The question is at what pressure the volume per atom of Sr2Hg2TeC (P-6) equals 25.775 Å³, give or take 0.050 Å³. Each run is a PBE+D4 calculation in CP2K 2026.2. The choice is limited to 0, 0.5, 1 and 1.5 GPa. Settings in between can't be run.

At 0 GPa, the result is 26.670 Å³. The value so far is too high. Since pressure lowers the volume per atom, the next setting to try is 1 GPa. It gives 26.152 Å³. A straight line through the last two runs reaches the target at about 1.73 GPa. The nearest available setting is 1.5 GPa, which gives 25.754 Å³. Good enough. The search is finished.